## Finding the pressure at which CaHfO3 (cubic perovskite) reaches a target volume per atom

Target: a volume per atom of 13.329 Å³ (tolerance 0.040 Å³) for CaHfO3 (cubic perovskite), to be reached by adjusting the pressure. Method PBE, code GPAW. No settings other than 0, 3, 6, 9 and 12 GPa can be run.

At 0 GPa, the result is 13.998 Å³.

Pressure lowers the volume per atom. With the value too high, 3 GPa is the next setting, and it yields 13.758 Å³.

From the last two runs, a linear estimate gives roughly 8.4 GPa. The closest setting that can be used is 9 GPa. It yields 13.332 Å³.

This is within the tolerance, and the search ends after three runs.